### Selecting a crystal with a target formation energy from crystals of space group Cmmm

Which of 9 crystals of space group Cmmm reaches a formation energy of -3.450 eV/atom, within 0.100 eV/atom? To answer this, the formation energy is calculated with r2SCAN in GPAW 26.7.0, one candidate after another. For all candidates the mean atomic mass is known in advance, as the following table shows.

```
candidate   mean atomic mass (u)
HfNb5N6                       61
Sr3Zr2HfO9                    51
NbWSi4                        65
BaSr2Ti3O9                    40
Al4Sb3As                      69
VWSi4                         58
TaWSi4                        80
Nb3MoO8                       42
Hf3NbO8                       63
```

The choice of candidates is guided by earlier results for crystals of space group Cmmm, in which the formation energy is mostly higher where the mean atomic mass is higher.

1. The search begins with NbWSi4, whose formation energy comes out as -0.368 eV/atom.
2. The result lies above the target, so the next candidate should have a lower mean atomic mass. This is BaSr2Ti3O9, whose mean atomic mass is 40 u, and it yields -3.409 eV/atom.

It follows that this is the crystal being looked for, found after two runs.